A target mean nearest-neighbour distance among crystals of space group I4/mmm

Task: find, among 12 crystals of space group I4/mmm, a crystal whose mean nearest-neighbour distance is 2.88 Å (tolerance 0.03 Å). Method: SevenNet-0, program: SevenNet 0.13.0, one candidate per run. The following table lists the mean atomic mass of the candidates, which is known beforehand.

```
candidate  mean atomic mass (u)
TlCu2Te2                  117.3
MnAl4Ni                    36.9
SrZn2Ge2                   72.7
Au                        197.0
Ag                        107.9
MgPb2F6                    61.4
Al6CoNi2                   37.6
LaAu2Si2                  117.8
Sr4P2O                     61.2
Ce2BiO2                   104.2
Zr4TiC2N3                  47.9
YCo2Ge2                    70.4
```

For crystals of space group I4/mmm, earlier results indicate that the mean nearest-neighbour distance is mostly larger where the mean atomic mass is higher. The choice of candidates follows this trend.

First candidate: SrZn2Ge2, with 2.76 Å. Too low. Next is a crystal with a higher mean atomic mass, namely Ce2BiO2 (104.2 u), which gives 2.58 Å. The result for Ce2BiO2 moved away from the target, against the rule of thumb. The mean atomic mass is therefore not all that counts. The search continues. Since the value is below the target, we move to a higher mean atomic mass and take Au, whose mean atomic mass is 197.0 u. The result is 2.90 Å. The tolerance is met, and the search ends with this crystal.